Among 15 crystals of three elements, one is sought whose band gap is 0.936 eV, within 0.100 eV. Each candidate is calculated in turn, using PBEsol in GPAW. The geometry of each crystal was relaxed beforehand, using r2SCAN.

The table below lists the mean atomic mass of each candidate. These values are already known.

```
candidate,structure,mean atomic mass (u)
NbAsO4,P-1,39
AuTe2I,Pmma,145
YSc2As3,P4/mmm,67
HfPbO3,cubic perovskite,87
ZnBe3Te4,P-43m,75
NaPt3B,P6/mmm,124
AlIn3P4,Cm,62
BaZrSe3,Pnma,93
ZnPbTe2,R-3m,132
Zr3MoN4,P-6m2,53
MnCO3,R-3c,23
BiBrO,Pnma,102
K2PtC2,P-3m1,59
K2MoO4,C2/m,34
KHgI3,cubic perovskite,124
```

Earlier results for crystals of three elements show that those with a higher mean atomic mass mostly have a smaller band gap. This guides the choice. The search starts with YSc2As3. It gives 0.000 eV. This lies below the target. A crystal with a lower mean atomic mass is tried next: K2MoO4, at 34 u. The result is 4.084 eV. A linear estimate from the last two results places the target near a mean atomic mass of 59 u. The closest remaining candidate is K2PtC2 (59 u). It gives 0.931 eV. The result for K2PtC2 is 0.931 eV. This meets the target.